### Which of the crystals that contain antimony has the wanted Debye temperature

Calculations in MACE with MACE-MPA-0 give the Debye temperature of one candidate at a time. The search covers 13 crystals that contain antimony. The target is 377 K, within 10 K. The mean nearest-neighbour distance of every candidate is known from earlier calculations. Here they are.

```
candidate     structure  mean nearest-neighbour distance (Å)
NiSb          NiAs type                               2.6109
Hf3Sb2S3          P-62m                               2.6259
B12SbP              R3m                               1.8115
AlGaSbAs            R3m                               2.5352
Sn2Sb2O7          Fd-3m                               2.1402
AuPdBi4Sb4         C222                               2.9075
SnSbPS6              R3                               2.3544
Ga3InSbAs3           Cm                               2.5317
AlIn2AuSb4        P-4m2                               2.7339
MoSb          CsCl type                               2.8648
GaB3SbAs3          Pmm2                               2.1863
Ca2Ag2SbAs         Pmm2                               2.8187
Al3In2Sb2As3        R3m                               2.5688
```

The choice is guided by earlier results. In crystals that contain antimony, a larger mean nearest-neighbour distance mostly comes with a lower Debye temperature.

We start with Sn2Sb2O7. The result is 465 K. That is too high. So a crystal with a larger mean nearest-neighbour distance comes next: SnSbPS6, whose mean nearest-neighbour distance is 2.3544 Å. It gives 253 K. Linear estimate: mean nearest-neighbour distance near 2.2291 Å. Of the remaining crystals, GaB3SbAs3 is closest (2.1863 Å). The calculation gives 379 K. This is within the tolerance. It is the crystal we were looking for.